**Looking among crystals that contain tin for a given effective electron mass**

The question is which of 11 crystals that contain tin has an effective electron mass of 0.164 mₑ, within 0.010 mₑ. We calculate the effective electron mass one candidate at a time, with PBE in VASP 6.6.1. Before these calculations, the structures had been relaxed with a different method, PBEsol. Before choosing, we list the band gap of each candidate, which earlier calculations have already provided.

```
candidate  structure  band gap (eV)
Li2CdSnS4     Pmn2_1           2.06
Hf2SnO6        P-3m1           2.68
Ge2SnN4         Imma           0.79
Zr2HfSnS8        I-4           0.92
Hf2SiSnO8        P-1           3.00
ZrSnPb2O6       I4mm           2.40
SiGeSn2O8         P1           2.61
CsRbSnCl6      F-43m           2.58
Ba2SnO4         Pnma           2.94
SiGeSn2O8       Pmmm           1.17
SnCO4           C2/m           1.44
```

We are guided by earlier results for crystals that contain tin, in which those with a larger band gap mostly show a larger effective electron mass.

For Hf2SiSnO8, the first candidate, the effective electron mass is 0.520 mₑ. We are above the target, so we move to a smaller band gap and take SiGeSn2O8 (Pmmm) (1.17 eV). The result is 0.228 mₑ. Since the value is too high, we pick a candidate with a smaller band gap. That is Ge2SnN4, at 0.79 eV, which yields 0.157 mₑ. The search is complete after three runs, since this crystal meets the requirement.